Using UPET 0.3.1 with PET-MAD-S 1.6, we search for the pressure at which the volume per atom of ZnCd2SeS2 (P3m1) equals 22.84 Å³, allowing 0.10 Å³. Runs can be performed at 0, 1.5, 3, 4.5 and 6 GPa, but not at any intermediate setting.

The first calculation, at 3 GPa, yields 23.31 Å³. So far the value is too high. We know that pressure lowers the volume per atom, so the search continues with 6 GPa and obtains 22.41 Å³.

By a linear estimate the target lies near 4.6 GPa. The nearest setting we can use is 4.5 GPa, which gives 22.84 Å³. This lies within the tolerance, which completes the search.